Finding the pressure that gives Al2GaSb2As (Imm2) a chosen lattice parameter a

The question was at which pressure the lattice parameter a of Al2GaSb2As (Imm2) reached 4.136 Å, within 0.006 Å. We answered it with r2SCAN calculations in VASP. Runs were possible only at 0, 1.5, 3, 4.5 and 6 GPa.

First we tried 0 GPa. That gave 4.255 Å.

So far the result was too high. It is known that pressure usually shortens the lattice parameters. That pointed to 3 GPa as the next setting. The run gave 4.189 Å.

A straight line through the last two runs reached the target at about 5.4 GPa. The nearest available setting was 6 GPa. It gave 4.134 Å.

That met the tolerance. The search was over after three runs.

The table below lists all runs in the order they were made.

| pressure (GPa) | a (Å) |
|---|---|
| 0 | 4.255 |
| 3 | 4.189 |
| 6 | 4.134 |